# Finding a target strain normal to the plane for In3AsP2 (P3m1) by varying the biaxial strain in the (0001) plane

Using PBE+D3 in VASP, we calculate the strain normal to the plane of In3AsP2 (P3m1) at several settings of the biaxial strain in the (0001) plane, looking for the one that gives −0.78 % within 0.09 %. Runs are available at -2, -1, +1 and +2 % and at no other settings.

The first run, at −2 %, gives 1.07 %.

The value so far is too high. We know that a crystal that is stretched in a plane usually gets thinner across it, so the next setting to try is +1 %. It gives −0.50 %.

Drawing a straight line through the last two results, we expect the target near +1.5 %. We run at +2 %, the closest setting we can use, and get −0.94 %.

No setting reaches the target within the tolerance. The target of −0.78 % lies between the results for the neighbouring settings +1 % and +2 %, but neither result is close enough. The closest is +2 %, with −0.94 %. A straight line between the two results reaches the target at about +1.6 %.